There are 12 crystals of space group C2 that contain selenium to choose from, and the aim is a minimum optical phonon frequency of 52.5 cm⁻¹, within 1.0 cm⁻¹. Each candidate's minimum optical phonon frequency is computed separately at the r2SCAN level in the unnamed code.

The following table lists the known mean atomic mass of all candidates.

```
candidate     mean atomic mass (u)
Ge2Se3S                         69
Li2Al2SeS3                      30
Zn2Cd2Te3Se                    102
In4SeS5                         70
Ga2Cu2Se3S                      67
ZnAu2SiSe2S2                    89
Mg2Cd2Te3Se                     92
Be2Cd2Te3Se                     88
Al2Au2SeS3                      78
ScPSe2S2                        50
ZnCu2SiSe2S2                    55
InPSe2S2                        61
```

Which candidate to try is decided with reference to crystals of space group C2 that contain selenium, for which earlier work shows that a higher mean atomic mass is mostly accompanied by a lower minimum optical phonon frequency. The calculation for Zn2Cd2Te3Se, the first candidate, yields 44.6 cm⁻¹. Being too low, the result points towards a lower mean atomic mass. The choice falls on Mg2Cd2Te3Se (92 u), which gives 45.2 cm⁻¹. The value lies below the target, and Be2Cd2Te3Se, whose mean atomic mass of 88 u is lower, is tried next. The result is 52.1 cm⁻¹. The result agrees with the target of 52.5 cm⁻¹ to within the tolerance, so this crystal is the one required.